Which of 15 crystals that contain aluminium has a minimum direct gap of 1.104 eV, within 0.200 eV? I calculate the minimum direct gap candidate by candidate with HSE06 in VASP 6.6.1. Earlier calculations give the following formation energy for the candidates.

```
candidate           formation energy (eV/atom)
NbAlPb2O6 (Fm-3m)                       −2.218
ScAlO3 (R3c)                            −3.435
AlAuTe2 (I-42d)                         −0.409
Al5InP6 (P3m1)                          −0.640
Al2TeSe2 (P1)                           −0.839
AlAgO2 (P3m1)                           −2.005
Al2Ru (Fddd)                            −0.890
Al5InAs6 (P3m1)                         −0.574
Al3CuAs2S2 (P-4m2)                      −0.770
Sr2VAlO6 (Fm-3m)                        −2.946
AlCdNO (Pmc2_1)                         −1.362
ZnAlPSe (R3m)                           −0.782
LiAlCd2Te4 (I-42m)                      −0.721
Zn2AlPN4 (I-4)                          −0.811
AlGaSe2 (I4/mcm)                        −0.705
```

Among crystals that contain aluminium, a higher formation energy has mostly gone with a smaller minimum direct gap in earlier results. I let this guide my choice.

1. I start with ZnAlPSe. Its minimum direct gap comes out as 3.085 eV.
2. The last value is too high. I continue with AlAuTe2, whose formation energy of −0.409 eV/atom is higher, and get 1.144 eV.

That matches the target of 1.104 eV within the tolerance, and I stop after two runs.